### The volume per atom of crystals of space group P4/mmm and the choice of a candidate

Among 11 crystals of space group P4/mmm, a crystal is sought whose volume per atom is 14.3 Å³, within 0.1 Å³. Each candidate is calculated in turn with rigid-ion Morse, using LAMMPS. The table below gives the known mean atomic mass of every candidate.

```
candidate    mean atomic mass (u)
SrCaSn2O6                   46.11
Ba4Zr3TiO12                 53.14
Ca2ZrTiO6                   31.52
Ba2CaSn3O9                  54.32
Ca2TiGeO6                   29.66
Ca2TiSnO6                   34.27
SrSc2TiO6                   32.14
Ca2TiSiO6                   25.21
Sr3MgO4                     43.90
LiAlSn2O6                   36.73
BaSrZr2O6                   50.34
```

Earlier results for crystals of space group P4/mmm show that those with a higher mean atomic mass mostly have a larger volume per atom. This guides the choice of candidates.

Starting with Ca2TiSnO6, the result is 12.2 Å³. The result falls short of the target, so the search turns to a higher mean atomic mass. With SrCaSn2O6, whose mean atomic mass is 46.11 u, the value is 13.2 Å³. This is too low, so a crystal with a higher mean atomic mass is taken next: Ba4Zr3TiO12, whose mean atomic mass is 53.14 u. It gives 14.3 Å³. Ba4Zr3TiO12 meets the target with 14.3 Å³, after three runs.